Which pressure gives AgW3 (Cmmm) the wanted volume per atom

Runs with PBEsol in VASP are used to locate the pressure at which the volume per atom of AgW3 (Cmmm) equals 15.641 Å³, within 0.010 Å³. The calculations can be done at 0, 1.5, 3 and 4.5 GPa and at no other settings.

The first calculation, at 0 GPa, yields 15.918 Å³. Current value: too high. Since pressure lowers the volume per atom, the next setting is 1.5 GPa. Result: 15.823 Å³.

Straight-line estimate: 4.4 GPa. Next run at the nearest available setting, 4.5 GPa. Result 15.643 Å³. The target was 15.641 Å³, and this result is within tolerance. Done.